Question for this entry: at which thickness of a film with (110) faces does the surface energy of MgSiP2 (I-42d) come to 0.752 J/m² (within 0.006 J/m²)? I answer it with PBEsol runs in VASP. For this, I am restricted to runs at 4.1, 8.1, 12.2 and 16.2 Å.

Starting at 8.1 Å, I get 0.876 J/m². The value is above the target. To find out which way to move, I ran 16.2 Å, which gives 0.880 J/m². The last step went the wrong way, so I went to 4.1 Å, on the other side. It gives 0.751 J/m². Good enough: the result is within tolerance, and I made three runs in total.